At what pressure does the Fermi velocity of TiNbRu2 (Heusler) reach 3.509 ×10⁵ m/s, within 0.010 ×10⁵ m/s? Calculations with PBEsol in GPAW 26.7.0 answer this question. The available runs are limited to 0, 5, 10 and 15 GPa.

At 10 GPa, the calculation yields 3.605 ×10⁵ m/s.

The result lies above the target. A single run cannot reveal the trend, so the next run is at 5 GPa. The value there is 3.514 ×10⁵ m/s. With this result the target is met within the tolerance. In total the search took two runs.